Task: find the biaxial strain in the (110) plane at which the density of GaRu (CsCl type) reaches 10.69 g/cm³, within 0.02 g/cm³. Calculations with LDA in VASP 6.6.1 answer this. Calculations can be set up at -1, 0, +1 and +2 % and at no other settings.

The search begins at 0 %, with a result of 10.82 g/cm³. The current value is too high, and stretching a crystal usually lowers its density. The search therefore moves to +1 %. The result there is 10.70 g/cm³. This is close enough to 10.69 g/cm³. The search is complete.